We're looking among 15 crystals of space group Cmm2 for one with a maximum zone-centre phonon frequency without LO shift of 479 cm⁻¹, to within 20 cm⁻¹. We work through them one by one, using SevenNet-0 in SevenNet.

For each candidate, the volume per atom is already known from earlier calculations, as shown in the table.

```
candidate,volume per atom (Å³)
TiNbV2O8,11.11
HfTi2MoO8,11.61
Co13Rh3,11.39
CdHg3Te2S2,31.65
Be3CdTe2S2,21.18
Ti2IrRuO8,10.96
Al5Cu4Ag3,15.35
SiGeSn2O8,10.65
CuSn2O3,17.89
TaVIr2O8,11.24
Si5Sn2C,20.46
HfTi2VO8,11.18
Mg3CdTe2S2,28.79
Ga3InSb2As2,28.29
TaWMo2,16.52
```

In crystals of space group Cmm2, the trend from earlier results is that the maximum zone-centre phonon frequency without LO shift is mostly lower where the volume per atom is larger. We'll let that guide the choice.

1. Our first calculation is for SiGeSn2O8, and it gives 793 cm⁻¹.
2. Since the result is above the target, we pick Si5Sn2C with its larger volume per atom of 20.46 Å³. That gives 593 cm⁻¹.
3. Fitting a straight line through the last two results, we'd want a volume per atom of roughly 26.05 Å³. Ga3InSb2As2 comes closest among the rest at 28.29 Å³. It gives 195 cm⁻¹.
4. The linear estimate from the last two results says volume per atom should be about 22.70 Å³. We take Be3CdTe2S2, with 21.18 Å³, the closest left, and get 486 cm⁻¹.

This crystal fits, and the search ends after four runs.